Among 8 crystals that contain arsenic, one with a band gap of 1.42 eV (tolerance 0.05 eV) is sought. Each candidate is calculated in turn with PBE0@PBE in GPAW. Before these calculations, the structures were relaxed using r2SCAN. The mean atomic mass, already known, is listed for each candidate:

| candidate | mean atomic mass (u) |
|---|---|
| In2AsP (Pmc2_1) | 83.9 |
| Ga6As5P (P3m1) | 68.7 |
| Ga3As2P (I-4m2) | 65.0 |
| Al2AsP (F-43m) | 40.0 |
| NaCa4AsO3 (P-6m2) | 34.0 |
| Al5InAs5P (Cm) | 54.6 |
| AlIn4As4P (Cm) | 81.7 |
| Al2GaAs3 (P3m1) | 58.1 |

In earlier results for crystals that contain arsenic, mean atomic masses and band gaps mostly move in opposite directions, a higher mean atomic mass going with a smaller band gap. This guides the choice. First: NaCa4AsO3, giving 2.31 eV. To come down, the search turns to a higher mean atomic mass: Ga3As2P (mean atomic mass 65.0 u) yields 2.28 eV. Too high. Next is In2AsP, whose mean atomic mass is higher (83.9 u). Result: 1.39 eV. This matches 1.42 eV within the tolerance, so this crystal is the one looked for.